The task: among 13 films with (11-20) faces, find a crystal with an ionisation energy of 4.615 eV, within 0.040 eV. GPAW with PBEsol calculates one candidate after another. The crystal structures come from an earlier relaxation with PBE.

The table below lists the band gap of every candidate, taken from earlier calculations.

| candidate | crystal structure | film | band gap (eV) |
|---|---|---|---|
| In2SbP(11-20) | R3m | 8.9 Å | 0.8 |
| AlN(11-20) | wurtzite | 9.4 Å | 2.9 |
| AlGaInP3(11-20) | P3m1 | 8.0 Å | 1.4 |
| Al2GaSb2As(11-20) | P3m1 | 4.3 Å | 1.6 |
| AlGa2P3(11-20) | P3m1 | 3.9 Å | 2.0 |
| MgZnO2(11-20) | P3m1 | 4.9 Å | 2.1 |
| GaInAsP(11-20) | P3m1 | 6.2 Å | 1.1 |
| AlGaPN(11-20) | R3m | 7.1 Å | 0.9 |
| Pb3TeSeS(11-20) | P3m1 | 4.4 Å | 1.5 |
| GeTe(11-20) | R3m | 4.2 Å | 0.6 |
| ZnS(11-20) | wurtzite | 7.7 Å | 2.6 |
| Si3C(11-20) | R3m | 3.4 Å | 0.8 |
| NaBiSeS(11-20) | R3m | 8.3 Å | 1.7 |

Earlier results for films with (11-20) faces show that those with a larger band gap mostly have a higher ionisation energy, and this guides the choice of the next candidate.

The search starts with Al2GaSb2As(11-20), whose ionisation energy comes out as 5.073 eV. Too high, so we pick a crystal with a smaller band gap, namely AlGaPN(11-20) at 0.9 eV. It yields 5.428 eV. AlGaPN(11-20) does not follow the rule of thumb: its result lies further from the target, so more than the band gap matters. Since the value is too high, we choose GeTe(11-20), with a smaller band gap of 0.6 eV. The calculation gives 4.587 eV. The crystal thus fulfils the condition, and the search ends after three runs.